To pin down the pressure at which CaHfTiPbO6 (Pm) had a volume per atom of 12.977 Å³, within 0.050 Å³, a series of MACE-MPA-0 runs was made in MACE 0.3.16. Only a fixed set of settings was available for the simulations: 0, 3, 6 and 12 GPa.

The initial run was made at 0 GPa and gave 13.447 Å³. The value so far was too high. Since pressure lowers the volume per atom, the next run used 3 GPa, which gave 13.132 Å³.

That step went the right way but not far enough, so the next run was at 12 GPa, further on. It gave 12.399 Å³. Drawing a straight line through the two latest results suggested about 4.9 GPa. The nearest setting, 6 GPa, gave 12.858 Å³. The search ended without a match. Between 3 GPa and 6 GPa, adjacent in the list of settings, the result passed through 12.977 Å³, but neither run was close enough. The nearer result belonged to 6 GPa, at 12.858 Å³. Drawing a straight line between the two suggested the target would be reached at roughly 4.7 GPa.

The following table gathers the runs described so far, from first to last.

\begin{tabular}{lr}
\hline
pressure (GPa) & volume per atom (Å³) \\
\hline
0 & 13.447 \\
3 & 13.132 \\
12 & 12.399 \\
6 & 12.858 \\
\hline
\end{tabular}